### Search over pressure for a target Fermi velocity of Pt (fcc)

This search looks for the pressure that gives Pt (fcc) a Fermi velocity of 4.372 ×10⁵ m/s ± 0.006 ×10⁵ m/s. The runs are made with PBEsol in VASP 6.6.1. The available settings are limited to 0, 1.5, 3, 4.5 and 6 GPa.

At 1.5 GPa, the first calculation gives 4.403 ×10⁵ m/s. The result lies above the target. The direction is not yet known from a single run. A second run at 4.5 GPa gives 4.467 ×10⁵ m/s. A straight line through the last two runs reaches the target near 0.0 GPa. The nearest available setting is 0 GPa, which gives 4.371 ×10⁵ m/s. This lies within the tolerance. The search ends after three runs.

The following table gives all runs in sequence.

```
pressure (GPa)  mean Fermi velocity (×10⁵ m/s)
1.5                                      4.403
4.5                                      4.467
0                                        4.371
```